To find a crystal among 14 crystals of space group R3m with a band gap of 3.54 eV (within 0.09 eV), candidates were calculated one after another at the PBE+D3(BJ) level using Quantum ESPRESSO. Prior to these calculations, all structures were relaxed with PBEsol.

The following table lists the mean atomic mass, already known, for each of the candidates.

| candidate | mean atomic mass (u) |
|---|---|
| HgCdSe2 | 117.7 |
| Mg2TeS | 52.1 |
| GaInAs2 | 83.6 |
| In4As3P | 89.4 |
| NaBiSeS | 85.8 |
| MgZnTe2 | 86.2 |
| AlInP2 | 50.9 |
| InAgTeS | 95.6 |
| SiC | 20.0 |
| KBrO3 | 33.4 |
| SnC | 65.4 |
| Zn4CdS5 | 53.4 |
| KIO3 | 42.8 |
| Ga4InSb5 | 100.3 |

The choice among the candidates is guided by earlier results for crystals of space group R3m, in which a higher mean atomic mass mostly came with a smaller band gap.

A first calculation for NaBiSeS gives 1.33 eV. The value lies below the target, and the next candidate, KBrO3, has a lower mean atomic mass of 33.4 u. It yields 3.59 eV. This crystal is therefore the one that was looked for, and the search ends after two runs.